Among 12 crystals that contain lanthanum, a formation energy of -3.19 eV/atom (tolerance 0.10 eV/atom) is sought. Each candidate is calculated in turn with PBEsol using VASP.

The table lists the volume per atom of every candidate, taken from earlier calculations.

```
candidate                   volume per atom (Å³)
La3Ag (P6_3/mmc)                            28.8
La2ScTaO7 (Cmmm)                            14.0
LaRh2Ge2 (I4/mmm)                           18.2
LaYTe2O2 (Aea2)                             21.5
LaAlSe3 (cubic perovskite)                  23.2
La2YScBe4O10 (P1)                           10.7
LaNi2PbS6 (Fm-3m)                           18.1
LaS (rock salt)                             24.4
LaLuScAlO6 (R3)                             12.6
NaLaZn4P4 (P2/m)                            19.1
Li5LaSi4 (P4/m)                             16.9
CsRbLa2Si8 (C2)                             23.5
```

Trend from earlier results, limited to crystals that contain lanthanum: larger volume per atom, mostly higher formation energy. Candidates are picked accordingly. The search starts with NaLaZn4P4, which gives -0.60 eV/atom. The result exceeds the target. Next is a crystal with a smaller volume per atom, La2YScBe4O10 (10.7 Å³), which gives -3.18 eV/atom. This is the crystal that was looked for, after two runs.